You wanted to know at which biaxial strain in the (110) plane Si (diamond) has a volume per atom of 20.83 Å³, to within 0.05 Å³. I ran PBEsol in SIESTA at several settings to find out. Runs are possible at -1.6, -0.8, 0, +0.8 and +1.6 % and at no setting in between.

I started at −1.6 %, which gave 19.89 Å³. With the current value too low, and given that stretching a crystal usually gives it more volume, the sensible next step was −0.8 %. It produced 20.12 Å³. A linear estimate from the last two runs gives about +1.67 %. Running at +1.6 %, the nearest setting available, gave 20.85 Å³. With that, the target of 20.83 Å³ is met within the tolerance, and the search is done.

All of the runs above are collected here in the order I ran them.

```
strain (%)  volume per atom (Å³)
−1.6                       19.89
−0.8                       20.12
1.6                        20.85
```